### Setting the density of states near the Fermi level of Ti2Ge2Te5 (P-3m1) through the strain along [11-20] under uniaxial stress

Calculations with rev-vdW-DF2, carried out in VASP, are used to find the strain along [11-20] under uniaxial stress at which Ti2Ge2Te5 (P-3m1) has a density of states near the Fermi level of 0.808 states/eV per atom, to within 0.004 states/eV per atom. At settings other than 0, +1, +2 and +3 %, no runs could be done.

Starting at 0 %, one obtains 0.721 states/eV per atom. At the outermost setting the first result falls short of the target. The remaining candidates all lie on one side of it, so +2 % follows, with the result 0.773 states/eV per atom. Drawing a straight line through the two most recent results gives an estimate of about +3.3 %. At the nearest available setting, +3 %, the value is 0.808 states/eV per atom. The result therefore agrees with the target of 0.808 states/eV per atom within the tolerance, and no further run is needed.